## Finding the share of S replaced by Se that gives TaSN (P4/nmm) a chosen longitudinal speed of sound

Our target is a longitudinal speed of sound of 5.123 km/s for TaSN (P4/nmm), with a tolerance of 0.040 km/s. The setting we vary is the share of S replaced by Se, and each run uses PET-OMat-S in UPET 0.3.1. The available settings are 0, 25, 50, 75 and 100 %. Calculations at any other setting cannot be requested.

At 25 %, the first calculation gives 5.512 km/s.

The value is too high. With only one run we cannot tell the direction, so we try 75 % next and get 5.117 km/s.

With that, the target is reached within the tolerance and the workflow stops.